This search looked for the pressure at which AlInO3 (cubic perovskite) had a lattice parameter a of 3.702 Å, within 0.002 Å. All runs used SevenNet-0 in SevenNet 0.13.0. The available settings were 0, 2, 4, 6 and 8 GPa, and no runs were made at other values.

The first run, at 8 GPa, gave 3.667 Å.

So far the value had been too low. It is established that pressure usually shortens the lattice parameters, so 4 GPa was chosen for the next run, and it gave 3.690 Å.

From the last two runs, a linear estimate placed the target near 1.9 GPa. We used the closest available setting, 2 GPa, and obtained 3.702 Å.

That result was close enough to 3.702 Å, so the search stopped after three runs.